**Al3InN4 (P3m1): solving for the pressure at a wanted electronic permittivity**

Question: at what pressure does the electronic permittivity of Al3InN4 (P3m1) reach 5.300, within 0.010? I answered this with PBEsol calculations in VASP. The setting can only take the values 0, 5, 10 and 15 GPa.

First run, at 15 GPa: 5.186. Result of the first run is too low, and it was taken at the outermost setting. The search therefore continues on the only side left, with 5 GPa, giving 5.302. That is within the tolerance of the target, so the search stops here after two runs. If exactly 5.300 is wanted, interpolating the runs gives roughly 5.17 GPa.